**Searching over the biaxial strain in the (001) plane for a wanted volume per atom of CsCu2Cl3 (Cmcm)**

This search concerns CsCu2Cl3 (Cmcm). We want its volume per atom to come to 25.766 Å³, within 0.040 Å³, by choosing the biaxial strain in the (001) plane. Each setting is calculated with PBEsol in GPAW 26.7.0. Settings in between cannot be run. The allowed settings are -0.8, 0, +0.8 and +1.6 %.

We begin with 0 %. This gives 25.516 Å³.

The result so far is too low. We know that stretching a crystal usually gives it more volume. So the next run uses +0.8 %. It gives 25.779 Å³.

This result matches 25.766 Å³ within the tolerance. So the search is complete.